**Finding the pressure that gives Cu (fcc) a target mean nearest-neighbour distance**

The task is to find the pressure at which Cu (fcc) has a mean nearest-neighbour distance of 2.48 Å, to within 0.01 Å. The calculations use PBEsol in Quantum ESPRESSO 7.5. Our choice is restricted to 0, 4, 8 and 16 GPa, because these are the only settings at which a run can be done.

We start at 0 GPa and obtain 2.52 Å.

So far the result is too high. We know that pressure usually brings the atoms closer together, and this tells us which side to move to. The next setting is 8 GPa, and it gives 2.48 Å.

This is close enough to 2.48 Å, so the search is complete after two runs.